## Tuning the density of VNiCu (Imm2) through the strain along [001] under uniaxial stress

Which strain along [001] under uniaxial stress brings the density of VNiCu (Imm2) to 8.073 g/cm³, give or take 0.010 g/cm³? The answer comes from PET-OMat-S calculations in UPET. The data set covers -3, -1.5, 0, +1.5 and +3 % and no intermediate settings.

A first calculation at −1.5 % yields 8.188 g/cm³.

So far the result is too high, and stretching a crystal usually lowers its density. This points to +1.5 % as the next setting. It gives 8.080 g/cm³. That result is close enough to 8.073 g/cm³, and the search stops after two runs.